The share of N replaced by P that gives BN (single layer) a chosen band gap

This search looks for the share of N replaced by P that brings the band gap of BN (single layer) to 1.44 eV. A deviation of up to 0.10 eV is accepted. All runs use LDA in CP2K. Runs were possible only at the settings 0, 25, 50, 75 and 100 %.

Run one is at 0 %, with a result of 4.60 eV. Since the first setting lies at one end of the range, a result that is too high leaves only one side open. The search moves to 50 %. This run gives 1.76 eV. Moving further in the same direction, we run at 75 %. It returns 1.45 eV. The result falls within the tolerance. In total, the search took three runs.